## A search among films with (100) faces for a prescribed work function

Objective: one of 13 films with (100) faces with a work function of 5.260 eV, to within 0.050 eV. Method: PBEsol in VASP, one candidate per run.

For each candidate, the mean nearest-neighbour distance is available from earlier calculations and is given in the table below.

```
candidate        crystal structure                    film  mean nearest-neighbour distance (Å)
TaW(100)                      C2/m                  16.0 Å                                 2.71
AlSnBrN2(100)                I-4m2                   5.5 Å                                 2.04
CoMo2S4(100)                  C2/m                  16.6 Å                                 2.27
Mg3ZnCuO5(100)                   –  9 Å, Cu at the surface                                 1.97
TaNbSb2(100)                  Imm2                   5.5 Å                                 2.79
Al4Ni3Pt(100)                 Cmmm                   8.7 Å                                 2.46
MgHg2(100)                  I4/mmm                   9.5 Å                                 2.91
NiAg2Sn(100)                Pmn2_1                   4.6 Å                                 2.65
Ta5Nb(100)                    P2/m                  11.4 Å                                 2.71
PtRuRe2Si2(100)             Pmn2_1                   7.9 Å                                 2.43
SrAl4(100)                       –  9 Å, Sr at the surface                                 2.79
TaAs2(100)                    C2/m                   4.1 Å                                 2.59
GaNi2Sb(100)                Pmn2_1                   3.7 Å                                 2.39
```

For films with (100) faces, a smaller work function is mostly found together with a larger mean nearest-neighbour distance, according to earlier results. Candidates are chosen accordingly.

1. Initial candidate: Ta5Nb(100), with 4.060 eV.
2. The last value lies below the target. Moving to a smaller mean nearest-neighbour distance, CoMo2S4(100) (2.27 Å) is calculated, and 3.886 eV is obtained.
3. The value for CoMo2S4(100) does not follow the expected dependence on mean nearest-neighbour distance. The search proceeds with the remaining candidates. A value that is too low calls for a smaller mean nearest-neighbour distance, so Mg3ZnCuO5(100), whose mean nearest-neighbour distance is 1.97 Å, is calculated next, giving 6.015 eV.
4. Assuming a straight line through the last two results, the target lies at a mean nearest-neighbour distance of about 2.08 Å. AlSnBrN2(100) (2.04 Å) is closest and yields 5.228 eV.

This crystal meets the criterion. The search ends after four runs.